**A search among crystals that contain calcium for a chosen Debye temperature**

Using PET-OMAD-S in UPET, we calculate the Debye temperature of 15 crystals that contain calcium one by one until a value of 839.82 K, within 10.00 K, is found.

The mean atomic mass of each candidate is already known and is listed in the table below.

| candidate | mean atomic mass (u) |
|---|---|
| CaScGeH (P-6m2) | 40 |
| Ca2AgGe (Amm2) | 65 |
| CaSe (rock salt) | 60 |
| Ca2Si (Pnma) | 36 |
| CaAl2Ga2 (P-3m1) | 47 |
| CaPd2 (cubic Laves) | 84 |
| CaCu2Pt3 (Cmmm) | 125 |
| CaZrPN (R3m) | 44 |
| BaCaSi4 (P2/m) | 48 |
| CaCdO2 (P4/mmm) | 46 |
| CaTe (rock salt) | 84 |
| SrCa2BiN (P4/mmm) | 78 |
| SrCa3Br2N2 (Pm) | 49 |
| CaGeBH (P3m1) | 31 |
| CaB6 (Pm-3m) | 15 |

Among crystals that contain calcium, a higher mean atomic mass mostly goes with a lower Debye temperature, as earlier results show. This tells us which candidates to try first. The first candidate is SrCa2BiN. Its Debye temperature is 328.32 K. Too low. Following the rule of thumb, we move to a lower mean atomic mass and calculate CaB6 (15 u), which gives 837.16 K. The result agrees with the target within the tolerance, so the search ends with this crystal.